### Finding the pressure that gives W3MoO12 (I4mm) a chosen volume per atom

This section determines the pressure that brings the volume per atom of W3MoO12 (I4mm) to 13.48 Å³ within 0.04 Å³. The calculations use PBEsol in VASP. The setting must come from the list 0, 3, 6 and 12 GPa, as these are the only values at which a run is possible.

The search opens with a run at 0 GPa. It yields 13.94 Å³. The value so far is too high. Since pressure lowers the volume per atom, the next run moves to 3 GPa, which gives 13.70 Å³. A straight line through the two latest runs meets the target near 5.7 GPa. The closest setting on offer is 6 GPa. It returns 13.49 Å³. Here the result reaches the target of 13.48 Å³ within the tolerance, and the search ends.